Sought: the share of Si replaced by Ge that brings the lattice parameter a of Pd2Si (P-62m) to 6.8014 Å, within 0.0100 Å. Each run uses PBE in CP2K 2026.2. Only the settings 0, 33.3, 66.7 and 100 % are available for calculation, and no values in between can be run.

The search begins at 33.3 %, with a result of 6.6305 Å.
The value is too low. One run gives no direction, so the next run is at 66.7 %, giving 6.6854 Å.
The last step went the right way but not far enough, so 100 % comes next. It gives 6.8054 Å.
Since the result is within the tolerance, the search ends.
Interpolating between the runs places exactly 6.8014 Å near 98.9 %.